# A survey of crystals of space group Pm for a target bulk modulus

There are 11 crystals of space group Pm to choose from, and the aim is a bulk modulus of 80.23 GPa, within 1.00 GPa. Each candidate's bulk modulus is computed separately at the Stillinger-Weber level in LAMMPS.

From earlier work, the mean nearest-neighbour distance is available for each of the candidates, and is collected in the following table.

```
candidate       mean nearest-neighbour distance (Å)
Zn4Te3Se                                       2.55
Zn8Cd2TeSeS8                                   2.38
Zn7HgSe7S                                      2.44
Cd2Hg2Te3S                                     2.67
Zn8Cd2Te3Se4S3                                 2.46
ZnCd2HgS4                                      2.44
ZnCd2HgTe4                                     2.72
Zn8Cd2Te5Se4S                                  2.51
Zn2Hg2Se3S                                     2.45
Zn8TeSe3S4                                     2.40
ZnCd2HgSe4                                     2.54
```

Which candidate to try is decided with reference to crystals of space group Pm, for which earlier work shows that a larger mean nearest-neighbour distance is mostly accompanied by a lower bulk modulus.

We begin with ZnCd2HgSe4, which gives 56.64 GPa. Being too low, the result points towards a smaller mean nearest-neighbour distance. The choice falls on Zn8Cd2TeSeS8 (2.38 Å), which gives 85.84 GPa. Joining the last two results by a straight line suggests a mean nearest-neighbour distance near 2.41 Å. Among those left, Zn8TeSe3S4 (2.40 Å) is the nearest and gives 80.52 GPa. This is the crystal that was sought, and the search ends after three runs.